This entry searches 8 crystals of three elements for a formation energy of -0.57 eV/atom, within 0.10 eV/atom. Each candidate is calculated in turn with PBEsol in CP2K 2026.2. Known values of mean atomic mass for the candidates:

| candidate | mean atomic mass (u) |
|---|---|
| TaNbS5 (P2/m) | 62.0 |
| LuAlO3 (R32) | 50.0 |
| PtW2Si5 (P4/mmm) | 87.9 |
| InNi4Ge3 (Im-3m) | 70.9 |
| LiScO2 (P4_12_12) | 21.0 |
| Zr3HfS8 (Amm2) | 59.1 |
| MnBiO4 (Cmcm) | 54.7 |
| CoPdO2 (R-3m) | 49.3 |

Among crystals of three elements, those with a higher mean atomic mass mostly have a higher formation energy. The search uses this as a guide. The first run is for LuAlO3. Its formation energy is -3.20 eV/atom. The result is below the target. The next candidate should have a higher mean atomic mass. PtW2Si5, at 87.9 u, gives 0.15 eV/atom. This is too high. A crystal with a lower mean atomic mass is next: InNi4Ge3, with 70.9 u. It gives -0.03 eV/atom. The result is above the target. The next candidate should have a lower mean atomic mass. TaNbS5, at 62.0 u, gives -0.68 eV/atom. This search ends with no crystal found. It used four runs. The wanted mean atomic mass is expected between 62.0 u and 70.9 u, based on the results and the search rule. The candidates not yet computed all fall outside that range. The best result is -0.68 eV/atom, obtained for TaNbS5.